This entry follows a search through 11 crystals of space group Cm that contain nitrogen for a band gap of 2.288 eV, within 0.060 eV. Each candidate is calculated in turn with PBE, using CP2K 2026.2. All geometries were relaxed with PBEsol first, and the values here were calculated on those. For each candidate, the mean atomic mass is already available:

```
candidate	mean atomic mass (u)
YSc3B2N6	27.45
Ga2InN3	49.38
YSc3Ga2N6	37.27
YSc4AlInN7	36.33
YSc3Al2N6	30.15
Ta5VN6	86.64
Al2InB3N6	23.77
YAl4InN6	32.97
Y3Al2GaIn2N8	45.76
YSc2AlGaN5	34.56
YSc3AlInN6	37.47
```

Earlier results for crystals of space group Cm that contain nitrogen show that those with a higher mean atomic mass mostly have a smaller band gap. This helps decide which candidate to try next.

The search begins with Y3Al2GaIn2N8, at 1.321 eV.

The result is below the target, so the next candidate should have a lower mean atomic mass. Al2InB3N6, with 23.77 u, comes out at 2.330 eV.

That fits, so the search stops with this crystal.